The question was at which pressure the lattice parameter c of P3N5 (Imm2) would be 4.36 Å, with a tolerance of 0.02 Å. It was answered by runs with PBEsol in VASP 6.6.1. At no setting other than 0, 4, 8 and 16 GPa was a run possible.

Starting at 0 GPa, the calculation returned 4.41 Å. It was known that pressure usually shortens the lattice parameters. As the value was too high, 8 GPa was chosen next, and it gave 4.27 Å. A linear estimate from the last two runs gave about 2.9 GPa, and the calculation was therefore made at 4 GPa, the nearest setting, yielding 4.33 Å. The search ended without a matching setting. Between 0 GPa and 4 GPa, which were adjacent, the results bracketed 4.36 Å without either lying within the tolerance. The nearest value, 4.33 Å, belonged to 4 GPa. A straight line through both results crossed 4.36 Å near 2.5 GPa.

The runs described above are listed below in the order in which they were made.

| pressure (GPa) | c (Å) |
|---|---|
| 0 | 4.41 |
| 8 | 4.27 |
| 4 | 4.33 |